The aim is to find the biaxial strain in the (0001) plane at which MoSeS (P-6m2) has a mean nearest-neighbour distance of 2.4523 Å, to within 0.0010 Å. Calculations were carried out with PBE+D3(BJ) in VASP 6.6.1. Only the following settings can be computed: -2, -1, 0, +1 and +2 %.

The search begins at 0 %, where the result is 2.4643 Å. So far the value is too high. It is known that stretching a crystal usually moves its atoms apart. The search therefore continues with -1 %, and the result is 2.4579 Å.

According to a straight line through the last two values, the target should be met at roughly -1.9 %. The run at -2 %, the nearest setting available, gives 2.4519 Å. This result is close enough to the target, within the stated tolerance, and the search ends at this point.